**Screening of crystals that contain lithium for a target Debye temperature**

A Debye temperature of 401.08 K, within 20.00 K, is the target for a search among 9 crystals that contain lithium. Each candidate is calculated in turn with PBEsol in VASP 6.6.1.

The mean atomic mass is already known for each candidate and is listed below.

| candidate | structure | mean atomic mass (u) |
|---|---|---|
| Li3InCo2O6 | C2/m | 29 |
| Li2ScInO4 | I-4m2 | 30 |
| Li2TaPO6 | R3 | 32 |
| Li4Mg4BiAs3 | P-43m | 47 |
| NaLi5Bi2 | P3m1 | 59 |
| Li4Zn4As3P | P-43m | 45 |
| NaLiSi4N6 | Cm | 19 |
| BaLiTeF | P4/nmm | 73 |
| LiSnBO4 | I-4 | 29 |

Among crystals that contain lithium, a higher mean atomic mass has mostly gone with a lower Debye temperature in earlier results. The choice of candidate is guided by this.

The search starts with Li2TaPO6, which gives 755.07 K. With the result too high, NaLi5Bi2 is calculated next, as its mean atomic mass of 59 u is higher. The value obtained is 237.28 K. A linear estimate from the last two results places the target at a mean atomic mass near 50 u. The closest remaining candidate is Li4Mg4BiAs3, at 47 u, which yields 354.07 K. By linear estimate, the target corresponds to a mean atomic mass of about 42 u. The next candidate is therefore Li4Zn4As3P, whose mean atomic mass is 45 u. It gives 411.87 K. This is the crystal that was looked for. The search is concluded after four runs.